# Among crystals that contain platinum: a crystal with a target band gap

For 12 crystals that contain platinum, a band gap of 2.15 eV is sought, within 0.09 eV. One candidate at a time is calculated, using PBE0@PBE in GPAW. The crystal structures were relaxed beforehand with PBE. This is a different method. The mean atomic mass is already known for each candidate. It is listed below.

| candidate | mean atomic mass (u) |
|---|---|
| SrCaPt3O8 (R3m) | 64.7 |
| CaZnPt3O8 (R3m) | 63.0 |
| Ca2Pt3O8 (R-3m) | 61.0 |
| Na4PdPtF12 (R-3m) | 34.5 |
| HfPtSi (half-Heusler) | 133.9 |
| Cs4PdPtF12 (R-3m) | 59.0 |
| Sr2Pt3O8 (R-3m) | 68.3 |
| CaPt3PbO8 (R3m) | 73.9 |
| PtS (P4_2/mmc) | 113.6 |
| Pt3PO4F3 (R3) | 67.0 |
| Rb4PdPtF12 (R-3m) | 48.4 |
| Li4PdPtF12 (R-3m) | 31.0 |

It has been found for crystals that contain platinum that, where the mean atomic mass is higher, the band gap is mostly smaller. This guides the search. The search begins with SrCaPt3O8. It gives 3.24 eV. The result is too high. A higher mean atomic mass is therefore sought. CaPt3PbO8 is chosen (73.9 u), and it gives 2.45 eV. Too high a value is found. Next comes PtS, whose mean atomic mass is higher, at 113.6 u. The result is 2.27 eV. This is too high. So a crystal with a higher mean atomic mass is taken next: HfPtSi, with 133.9 u. It gives 2.13 eV. The crystal sought has therefore been found.